**On the biaxial strain in the (0001) plane required for a given minimum optical phonon frequency of Al2O3 (R-3c)**

This problem asks for the biaxial strain in the (0001) plane that brings the minimum optical phonon frequency of Al2O3 (R-3c) to 302.9 cm⁻¹, within 0.6 cm⁻¹. Each run is a PBEsol calculation in GPAW 26.7.0. A run may be performed at each of the settings -0.75, 0, +0.75 and +1.5 %, but at no other setting.

Starting at 0 %, the calculation gives 299.5 cm⁻¹.

The value is too low, and with only one run the direction is undetermined. The second run, at +1.5 %, gives 291.8 cm⁻¹.

A straight line through the last two runs reaches the target at about -0.66 %. The nearest available setting is -0.75 %, which gives 303.1 cm⁻¹.

This lies within the tolerance of the target value, and no further runs are needed.

The runs described above are listed in the table below, in the order in which they were carried out.

```
strain (%)	min. optical phonon at Γ (cm⁻¹)
0	299.5
1.5	291.8
-0.75	303.1
```